Target for this search: a Fermi velocity of 3.8 ×10⁵ m/s, within 0.2 ×10⁵ m/s, among 12 crystals that contain zirconium. Candidates are calculated in turn with PBEsol in FLEUR MaX-R8.1. Relaxation of the structures had been done with r2SCAN before this step.

For all candidates the mean atomic mass is known in advance, as the table shows.

```json
[
  {"candidate": "ZrCu", "structure": "CsCl type", "mean atomic mass (u)": 77.39},
  {"candidate": "ZrTiSiGe", "structure": "Pmmm", "mean atomic mass (u)": 59.95},
  {"candidate": "ZrTiN2", "structure": "R-3m", "mean atomic mass (u)": 41.78},
  {"candidate": "ZrAu2", "structure": "I4/mmm", "mean atomic mass (u)": 161.72},
  {"candidate": "Zr2CN", "structure": "R-3m", "mean atomic mass (u)": 52.12},
  {"candidate": "ZrHfCN", "structure": "R3m", "mean atomic mass (u)": 73.93},
  {"candidate": "ZrNbIr2", "structure": "Amm2", "mean atomic mass (u)": 142.14},
  {"candidate": "ZrNbPt2", "structure": "Amm2", "mean atomic mass (u)": 143.57},
  {"candidate": "ZrNbN2", "structure": "R-3m", "mean atomic mass (u)": 53.04},
  {"candidate": "ZrVN2", "structure": "P4/mmm", "mean atomic mass (u)": 42.55},
  {"candidate": "ZrMoCN", "structure": "R3m", "mean atomic mass (u)": 53.30},
  {"candidate": "Zr3Sn", "structure": "I4/mmm", "mean atomic mass (u)": 98.10}
]
```

Guiding the choice is a rule from earlier results for crystals that contain zirconium: as mean atomic mass rises, Fermi velocity mostly falls.

1. A first calculation on ZrHfCN yields 8.4 ×10⁵ m/s.
2. Since the result is too high, ZrAu2 is chosen next for its higher mean atomic mass of 161.72 u, and it gives 2.4 ×10⁵ m/s.
3. Joining the last two results by a straight line gives a mean atomic mass of about 141.24 u. ZrNbIr2, with 142.14 u, is nearest among those left and yields 3.8 ×10⁵ m/s.

This crystal is the one that was looked for, and the search ends here.